Which biaxial strain in the (010) plane gives MgSiO3 (P2_1/c) the minimum direct gap we want?

The task is to find the biaxial strain in the (010) plane at which MgSiO3 (P2_1/c) has a minimum direct gap of 7.127 eV, within 0.010 eV. I use mBJ in VASP 6.6.1 for the calculations. For the structures themselves I relied on a prior relaxation with r2SCAN. Runs are available at -1.6, -0.8, 0, +0.8 and +1.6 % and at no other setting.

I start at 0 % and get 7.043 eV.

The value is below the target. With a single run I cannot tell the direction, so I try +0.8 % next and get 6.991 eV.

I fit a straight line to the last two runs and read off about -1.29 %. The run at -1.6 %, the nearest available setting, gives 7.152 eV.

-1.6 % and 0 % enclose the target, so -0.8 % comes next. It gives 7.097 eV.

The target of 7.127 eV falls between the results of the neighbouring settings -1.6 % and -0.8 %, and neither lies within the tolerance. So I end without a match and note -1.6 % as the closest, with 7.152 eV. Drawing a straight line between the two results, I estimate about -1.24 %.